The task is to find the share of In replaced by Al at which the bulk modulus of In3AsP2 (Cm) reaches 82 GPa, within 2 GPa. Each run is a MACE-MPA-0 calculation in MACE 0.3.16. Only the settings 0, 33.3, 66.7, 83.3 and 100 % are supported for runs.

A first calculation at 33.3 % gives 71 GPa. Too low, but a single run cannot show which way to move. The second run, at 83.3 %, yields 87 GPa. From the last two runs, a linear estimate places the target at about 68 %. At 66.7 %, the nearest setting available, the result is 82 GPa. With this result inside the tolerance, the workflow finishes after three runs.